**Setting the band gap of Sb2Te2Se (single layer) by varying the biaxial strain in its plane**

The band gap of Sb2Te2Se (single layer) depends on the biaxial strain in its plane. Runs with PBE in GPAW are used to find where it comes to 0.751 eV, within 0.009 eV. Runs can only be done at 0, +0.5, +1 and +2 %. Nothing in between is available.

The first run, at 0 %, gives 0.790 eV. With the first run at an extreme setting giving too high a value, there was only one way to go, and +1 % was run next, giving 0.699 eV. A straight line through the two latest runs crosses the target at about +0.43 %. The run at +0.5 %, nearest to this, gives 0.748 eV. This meets the tolerance, which ends the search after three runs.